Finding among crystals of two elements a crystal with a target density

We searched among 12 crystals of two elements for one with a density of 2.438 g/cm³, within 0.400 g/cm³, calculating the density of one candidate at a time with PBE in the unnamed code.

For every candidate, the mean atomic mass had been known beforehand. The table below gave it.

```
candidate            mean atomic mass (u)
In2Sb (Pnnm)                       117.13
In2O3 (Pm-3m)                       55.53
InP (Pm-3n)                         72.90
SnC2 (Pn-3m)                        47.58
SrW2 (CdI2 type)                   151.77
BaO2 (I4/mmm)                       56.44
Sn3C (Im-3m)                        92.04
Si3N2 (Cmc2_1)                      22.45
NbTe (rock salt)                   110.25
Hf2B (P-3m1)                       122.60
Zr2Ge (cubic Laves)                 85.03
SeS (zinc blende)                   55.52
```

Earlier data on crystals of two elements showed a higher mean atomic mass mostly paired with a higher density. The next candidate was chosen with this in mind.

The first candidate was Hf2B, whose density came out as 12.385 g/cm³. Since the last result was too high, a candidate with a lower mean atomic mass was taken. For Si3N2 (22.45 u), 2.654 g/cm³ was obtained. The value was close enough to 2.438 g/cm³, and the search stopped with this crystal.